Target density of TiCo2 (P6_3/mmc): scan over strain along [0001] under uniaxial stress

The aim was to find the strain along [0001] under uniaxial stress at which the density of TiCo2 (P6_3/mmc) reached 7.589 g/cm³, within 0.007 g/cm³. This was answered with MEAM calculations in LAMMPS 22 Jul 2025. Runs were possible only at the following settings: -2, -1, 0, +1 and +2 %.

A first run at 0 % gave 7.556 g/cm³. The next setting, -1 %, was chosen on the side indicated by the fact that stretching a crystal usually lowers its density, as the value so far was too low. It gave 7.588 g/cm³. This was within the tolerance, and the search ended after two runs.